Biaxial strain in the (010) plane required for a target in-plane stress in Fe2NiPt (Pmmm)

For Fe2NiPt (Pmmm), the biaxial strain in the (010) plane is varied until the in-plane stress is within 0.5 GPa of -2.8 GPa. The runs use PBEsol in CP2K 2026.2. No runs can be made at settings other than -1.6, -0.8, +0.8 and +1.6 %.

Starting at +1.6 %, the result is 4.2 GPa.

The last result is too high. Given that more stretching needs more tensile stress, the search moves to -0.8 %. This setting yields -2.5 GPa.

This meets the target within the tolerance. The search ends after two runs.